At which biaxial strain in the (001) plane does the volume per atom of Sr2MgIrO6 (Fm-3m) come to 12.37 Å³, within 0.03 Å³? We determine this with PBE in the unnamed plane-wave code. The available settings are -3.6, -2.4, -1.2 and 0 %, and no others.

At -2.4 %, the first run yields 12.19 Å³. The current result is too low. It is known that stretching a crystal usually gives it more volume. The search accordingly steps to -1.2 %, where the value becomes 12.37 Å³. This is close enough to the target of 12.37 Å³, which ends the search after two runs.